## Selecting one of the crystals that contain hafnium by its bulk modulus

We search 13 crystals that contain hafnium for a bulk modulus of 170.39 GPa within 8.00 GPa. The bulk modulus of each candidate is calculated separately with MACE-MPA-0+D3(BJ) in MACE 0.3.16. The table below gives the volume per atom of each candidate. All values come from earlier calculations.

```
candidate      structure  volume per atom (Å³)
HfSe2          CdI2 type                  23.9
Ba3ZrHf2O9          Cmmm                  14.8
Hf2SeS3             P3m1                  22.3
HfSi2GeO8            P-1                   9.3
HfZnAl2N4             Pm                  11.9
MgSc3HfIn3O12         C2                  14.5
MgHfO3               R32                  11.5
Hf5SeS9             P3m1                  21.8
Zr5HfN6O3             Cm                  12.2
Hf3SiO8            P-43m                  10.4
ZrHf2Se4S2            Cm                  23.3
Zr2HfTiO8           C222                  13.8
HfMnIrGe           F-43m                  15.0
```

Earlier results for crystals that contain hafnium show that those with a larger volume per atom mostly have a lower bulk modulus. This guides the choice among the candidates.

For Ba3ZrHf2O9, the first candidate, the bulk modulus is 162.17 GPa. This result is too low, so the next candidate should have a smaller volume per atom. It is Zr2HfTiO8, with a volume per atom of 13.8 Å³, and gives 165.57 GPa. The result agrees with the target of 170.39 GPa within the tolerance. This crystal is the one looked for.